MACE-MPA-0 calculations in MACE are used to find at which pressure the density of BaZrSe3 (P6_3/mmc) equals 5.51 g/cm³, within 0.02 g/cm³. Calculations can be carried out only at the following settings: 0, 1, 2 and 3 GPa.

Starting at 0 GPa, the result is 5.23 g/cm³. Physically, pressure raises the density. The value so far being too low, the next run uses 2 GPa and produces 5.52 g/cm³. The search is complete, since this value is within the tolerance. By interpolation, the setting for exactly 5.51 g/cm³ is about 1.93 GPa.